For Mn6GaSn (P-6m2), the strain along [0001] under uniaxial stress is adjusted until the maximum atomic spin moment comes to 1.524 μB, within 0.009 μB. The maximum atomic spin moment is calculated with PBEsol in VASP. Runs are available only at -1.6, -0.8, 0, +0.8 and +1.6 %.

The first setting is 0 %. It gives 1.479 μB. This is below the target. A second run at +1.6 % is needed to see the trend. It gives 1.553 μB. A straight line through the last two runs reaches the target at about +0.97 %. The nearest available setting is +0.8 %. It gives 1.526 μB. The search finished after three runs. The last result is within the tolerance.